## Finding the strain along [001] under uniaxial stress that gives GaMo3 (Pm-3n) a set density

For GaMo3 (Pm-3n), the strain along [001] under uniaxial stress that gives a density of 9.801 g/cm³, within 0.008 g/cm³, is sought with r2SCAN calculations in VASP. Runs can be made at -1.5, -0.75, 0, +0.75 and +1.5 % and at no other settings.

At 0 %, the result is 9.836 g/cm³.
So far the result is too high, and stretching a crystal usually lowers its density. The search therefore moves to +1.5 %: 9.757 g/cm³.
A straight line through the last two runs reaches the target at about +0.66 %. The nearest available setting, +0.75 %, gives 9.797 g/cm³.
That meets the target of 9.801 g/cm³ within tolerance. The search stops here, after three runs.

The runs above, in sequence:

```
strain (%)  density (g/cm³)
0                     9.836
1.5                   9.757
0.75                  9.797
```